The question here is simple: which share of W replaced by Nb gives Ta3W5 (Pmmm) a lattice parameter b of 4.664 Å, to within 0.007 Å? We answer it step by step with PET-OMat-S calculations in UPET 0.3.1. Runs are possible at 0, 20, 60, 80 and 100 %, and at no other settings in between or beyond these.

At 60 %, the first run comes out at 4.604 Å. We are below the target, and we cannot tell from one result which way to go. A run at 80 % gives 4.650 Å. The direction was right and the step too small, so we try 100 % next. It gives 4.684 Å. The settings 80 % and 100 % are neighbours, and the target of 4.664 Å lies between their results, but neither result is within the tolerance. The closest is 80 %, with 4.650 Å. A straight line between the two results would reach the target at about 88 %.